### Matching a target density within crystals that contain tin

Looking among 12 crystals that contain tin for a density of 8.6 g/cm³ within 0.2 g/cm³. Density is calculated for one candidate at a time, with MACE-MPA-0 in MACE. Mean atomic mass is known for all candidates and listed here:

```
candidate     structure  mean atomic mass (u)
Si4GeSn2CO16         C2                    29
Ge2SnTe2Se         Imm2                   100
Si3Sn              R-3m                    51
Cu3AuSn4           P2/m                   108
Ba2Sn              Pnma                   131
CuAgSnBi           P3m1                   125
Ti2NiPtSn2          R3m                    98
WSnO5              Pmm2                    55
ZrSi2SnSO7           Cm                    34
Si4Ge2Sn3C5          Cm                    48
Ti2SnPb3O9         Cmmm                    65
GeSn6C5            P31m                    70
```

Among crystals that contain tin, a higher mean atomic mass has mostly gone with a higher density in earlier results. The choice follows this. Si4GeSn2CO16 first: 3.2 g/cm³. The result is too low, so CuAgSnBi follows, its mean atomic mass higher at 125 u. Result 9.0 g/cm³. Linear estimate from the last two results: mean atomic mass about 118 u. Closest remaining is Cu3AuSn4, at 108 u, giving 8.7 g/cm³. This is the crystal sought, found after three runs.